The volume per atom of TiGa5Co (P4/mmm) as a function of pressure

For TiGa5Co (P4/mmm), we seek the pressure giving a volume per atom of 14.6 Å³, with a tolerance of 0.1 Å³, from PBE calculations carried out in GPAW. Calculations are available only at 0, 3, 6 and 12 GPa.

The first run, at 0 GPa, gives 15.6 Å³. The value so far is too high. Since pressure lowers the volume per atom, the next run used 6 GPa, which gave 14.8 Å³. Since the last step approached the target without reaching it, we go further, to 12 GPa, and obtain 14.2 Å³. Neither 6 GPa nor 12 GPa reaches 14.6 Å³ within the tolerance, although the two neighbouring settings bracket it. A linear fit through both results gives about 8.0 GPa. The best available setting is 6 GPa, with 14.8 Å³.

The table below lists every run described above, in chronological order.

| pressure (GPa) | volume per atom (Å³) |
|---|---|
| 0 | 15.6 |
| 6 | 14.8 |
| 12 | 14.2 |